At which biaxial strain in the (001) plane does the volume per atom of Ta2NbVO10 (Pm) reach 13.897 Å³, within 0.020 Å³? Calculations with PET-OMat-S in UPET answer this. Only the settings -2.4, -1.6, -0.8 and 0 % are available for runs.

Starting at -0.8 %, the result is 13.774 Å³. It is known that stretching a crystal usually gives it more volume. As the value so far is too low, 0 % is chosen next and yields 13.899 Å³. This meets the target 13.897 Å³ within the tolerance. The search ends here, after two runs. Interpolated setting for exactly 13.897 Å³: about -0.013 %.